Question: which biaxial strain in the (0001) plane brings the minimum direct gap of Na3Sb (P6_3/mmc) to 0.94 eV, within 0.01 eV? We use r2SCAN calculations in the unnamed code to find out. Pick the setting from this list: -1.5, -0.75, 0, +0.75 and +1.5 %. Other values cannot be run.

At 0 %, the first run gives 0.98 eV. This is too high. One run does not show which way to go. So we make a second run at -1.5 %. It gives 1.02 eV. A linear estimate from the last two runs gives about +1.50 %. The nearest setting available is +1.5 %. There we get 0.94 eV. This is close enough to 0.94 eV. We stop after three runs.